Which of 13 crystals that contain lead has a shear modulus of 18.06 GPa, within 3.00 GPa? We calculate the shear modulus one candidate at a time with MACE-MPA-0 in MACE 0.3.16. For each candidate, we already know the formation energy from previous calculations. The table collects these values.

\begin{tabular}{lrr}
\hline
candidate & structure & formation energy (eV/atom) \\
\hline
Pb2SeS & P2\_1/m & -0.5582 \\
CaTa3Pb2O9 & P4/mmm & -2.4704 \\
BaSr2PbO & P4/mmm & -1.4625 \\
Si5SnPbC5 & P3m1 & 0.1712 \\
Sr3PbO & Pm-3m & -1.5191 \\
LaSn2Pb & P4/mmm & -0.5319 \\
SrGe2PbO6 & P4/mmm & -1.8946 \\
SrSiGePbO6 & Pmmm & -2.1367 \\
MnAgPtPb & F-43m & 0.0682 \\
Ru4Si3Pb & R3 & -0.2478 \\
LiScPb2O6 & P-31m & -1.7255 \\
Li4HgRh2Pb & R3m & -0.2694 \\
SrGe2PbO6 & R-3m & -1.8964 \\
\hline
\end{tabular}

The choice of candidates follows earlier results for crystals that contain lead, in which those with a higher formation energy mostly show a lower shear modulus. For LiScPb2O6, the first candidate, we get 60.13 GPa. Too high, so we pick Pb2SeS, with a higher formation energy of -0.5582 eV/atom, and get 22.84 GPa. Fitting a straight line to the last two results gives about -0.4086 eV/atom for the formation energy. The closest candidate left is LaSn2Pb (-0.5319 eV/atom), which yields 22.21 GPa. Since the value is too high, we try Li4HgRh2Pb, which has a higher formation energy (-0.2694 eV/atom). It gives 17.08 GPa. This crystal meets the target of 18.06 GPa, so the search ends after four runs.